Tuning the mean nearest-neighbour distance of TaFeSb (half-Heusler) by biaxial strain in the (001) plane

This section determines, by PET-OMat-S calculations in UPET, the biaxial strain in the (001) plane for which the mean nearest-neighbour distance of TaFeSb (half-Heusler) is 2.5832 Å, within 0.0010 Å. Results may be obtained at -1, -0.5, 0, +0.5 and +1 %, but not at intermediate or other settings.

The first run, at 0 %, gives 2.5777 Å.

At this stage the result was too low. It is known that stretching a crystal usually moves its atoms apart. Accordingly, the search moved to +0.5 %, where the calculated value was 2.5835 Å. As this is within the tolerance of the target value, no further runs were made. The search required two runs.